Using PBEsol in VASP, we calculate the band gap of Mg2SeS (P-4m2) at several values of the strain along [100] under uniaxial stress until it reaches 2.578 eV, within 0.007 eV. Here the available settings are -3, -2, -1 and 0 %, and results exist for no others.

Starting at −2 %, the result is 2.625 eV. This is too high, and with a single run it is not clear which way to go, so a second run is made at −1 %. It gives 2.669 eV. Drawing a straight line through the last two results, we expect the target near −3.1 %. We therefore run at −3 %, the closest available setting, and obtain 2.573 eV. With this result inside the tolerance, the search is finished.